## Value of the biaxial strain in the (001) plane for a chosen volume per atom in Sn4PbS5 (I4/mmm)

The volume per atom of Sn4PbS5 (I4/mmm) should reach 23.759 Å³, within 0.070 Å³. The biaxial strain in the (001) plane needed for this is found from PBEsol calculations in VASP 6.6.1. Calculations are available only at the following settings: -1.5, -0.75, 0, +0.75 and +1.5 %.

The run at 0 % comes first and gives 24.107 Å³. Because stretching a crystal usually gives it more volume and the value so far is too high, −0.75 % is the setting to try next. It gives 23.783 Å³. With this value inside the tolerance, the search is complete after two runs.